In this example we had 8 crystals that contain cobalt and wanted to find one with a band gap of 3.980 eV, within 0.200 eV. We calculated the band gap with HSE03 in the unnamed plane-wave code, one candidate at a time. Before these calculations, the crystal structures had been relaxed with PBEsol. Before starting, we collected the known mean atomic mass of each candidate in a table.

| candidate | mean atomic mass (u) |
|---|---|
| Co2SeS (P-6m2) | 57.2 |
| Co3Se4 (C2/m) | 70.4 |
| LiCoO2 (R-3m) | 24.5 |
| Co3O4 (Fd-3m) | 34.4 |
| Co2SiGe (P2_1) | 54.6 |
| GaCo3Ge2 (P6/mmm) | 65.3 |
| LiNbCoO4 (P4_322) | 31.8 |
| Na2GaCoO4 (C2/m) | 29.8 |

We used a trend seen in earlier results for crystals that contain cobalt: those with a higher mean atomic mass mostly had a smaller band gap. This guided which candidate we picked.

1. The first candidate was Co3Se4, and its band gap came out as 0.000 eV.
2. Since the value was too low, the next candidate needed a lower mean atomic mass. We took LiNbCoO4 (31.8 u), which gave 2.800 eV.
3. We were below the target. Following the rule of thumb, we tried LiCoO2, whose mean atomic mass of 24.5 u is lower. The result was 3.944 eV.

Since this matched the target of 3.980 eV closely enough, we had found the crystal we wanted.